Here the goal is a mean nearest-neighbour distance of 2.659 Å, to within 0.050 Å, and the candidates are 13 crystals that contain hydrogen. Using PBEsol in VASP 6.6.1, we calculate them one at a time. What we already know is the mean atomic mass of each crystal:

| candidate | structure | mean atomic mass (u) |
|---|---|---|
| LiSnH3 | P4mm | 26 |
| LuYH6O6 | P-6 | 26 |
| BaAlAuH6 | F-43m | 41 |
| Sr2H2BrCl | P4mm | 49 |
| Mg3SbH3 | Pm-3m | 28 |
| SrHF | half-Heusler | 36 |
| SbTe3H | R-3 | 101 |
| SrHBr | P4/nmm | 56 |
| Mg3CdH8 | Cmmm | 16 |
| LiIn2H6 | P321 | 27 |
| MgZnHF3 | Cmcm | 25 |
| Na4InBH8Cl2O8 | P-4m2 | 18 |
| InCuH2O2 | C2 | 35 |

For crystals that contain hydrogen, earlier results show that mean atomic mass and mean nearest-neighbour distance tend to rise together: a higher mean atomic mass mostly means a larger mean nearest-neighbour distance. We use this to pick the next candidate. We start with LiSnH3, which comes out at 2.020 Å. That is too low, so the next pick has a higher mean atomic mass: SrHBr, at 56 u. It gives 2.714 Å. A straight line through the last two results puts the target at a mean atomic mass of about 54 u. Of the crystals left, Sr2H2BrCl comes closest, at 49 u, and it gives 2.678 Å. So this is the crystal we set out to find, and it took three runs to get there.